This search looks for the strain along [111] under uniaxial stress that brings the mean nearest-neighbour distance of Cr4AlCuS8 (F-43m) to 2.3134 Å, within 0.0005 Å, using SevenNet-0 in SevenNet. Runs are possible only at -1, 0, +1 and +2 %.

The first run, at 0 %, gives 2.3169 Å. Current result too high, and stretching a crystal usually moves its atoms apart, so the search moves to −1 %. Result: 2.3131 Å.

Close enough to 2.3134 Å, and the search stops here. An interpolation between runs puts exactly 2.3134 Å at about −0.92 %.